At which pressure does the density of SiGe2 (C2/m) equal 4.61 g/cm³, within 0.02 g/cm³? Tersoff calculations in LAMMPS are used to answer this. Runs are available at 0, 2, 4 and 8 GPa and at no intermediate or further settings.

Starting at 0 GPa, the calculated value is 4.42 g/cm³.

It is known that pressure raises the density. With the current value too low, this points to 2 GPa as the next setting. The run gave 4.52 g/cm³.

A straight line through the last two runs reaches the target at about 3.8 GPa. The nearest available setting is 4 GPa, which gives 4.62 g/cm³.

Since this is close enough to 4.61 g/cm³, the search is complete.